# Finding the pressure that gives TiReSeS3 (P3m1) a set lattice parameter c

At which pressure does the lattice parameter c of TiReSeS3 (P3m1) come to 11.6579 Å? We accept results within 0.0400 Å. The calculations use PBE+D3(BJ) in GPAW. The runs are limited to 0, 1.5, 3 and 6 GPa.

We begin with a run at 0 GPa. It gives 11.7486 Å.

It is known that pressure usually shortens the lattice parameters. The current value is too high, so the next setting was 3 GPa. This run gave 11.4205 Å.

Fitting a straight line to the last two runs, we expect the target at about 0.8 GPa. We run at 1.5 GPa, as close as we can get. The result is 11.5608 Å.

The settings 0 GPa and 1.5 GPa are neighbours. The target of 11.6579 Å lies between their results. Neither result is within the tolerance. The closest one is 0 GPa, with 11.7486 Å. A straight line between the two results reaches the target at about 0.7 GPa.